This section describes a search among 15 crystals that contain oxygen for a band gap of 2.75 eV, with a tolerance of 0.20 eV. Calculations are performed with mBJ in VASP 6.6.1, one candidate at a time. Prior to these calculations, all structures were relaxed with HSE06. The following table gives the known mean atomic mass of every candidate.

| candidate | mean atomic mass (u) |
|---|---|
| BaTaNO2 (P4mm) | 72.9 |
| Li8ZrSnO8 (Amm2) | 21.9 |
| LaCuO2 (R-3m) | 58.6 |
| Sn2Bi2O7 (Fd-3m) | 69.8 |
| Zr2SiGeO8 (I-4m2) | 34.3 |
| NbBiO4 (P2/c) | 61.0 |
| SiGeO4 (I-4) | 27.5 |
| W3MoO12 (I4mm) | 52.5 |
| In2O3 (R-3c) | 55.5 |
| MgTaVO6 (Cm) | 39.1 |
| WO3 (ReO3 type) | 58.0 |
| MgNbVO6 (Cm) | 29.3 |
| GeSiO3 (cubic perovskite) | 29.7 |
| Mg5CdO6 (P-6m2) | 27.5 |
| Mg2HfTiO6 (R3) | 37.1 |

The choice of candidates is guided by earlier results for crystals that contain oxygen, in which a higher mean atomic mass mostly goes with a smaller band gap.

The search starts with GeSiO3, which gives 3.32 eV.

A higher mean atomic mass is sought in the next candidate because the last result lies above the target. This leads to Zr2SiGeO8, with 34.3 u, which gives 5.73 eV.

The result for Zr2SiGeO8 moved away from the target, contrary to the rule of thumb, which shows that the mean atomic mass is not the only factor. The search is continued. A higher mean atomic mass is sought in the next candidate because the last result lies above the target. This leads to NbBiO4, with 61.0 u, which gives 2.79 eV.

Since 2.79 eV, obtained for NbBiO4, is within the accepted tolerance, NbBiO4 is taken as the result of the search.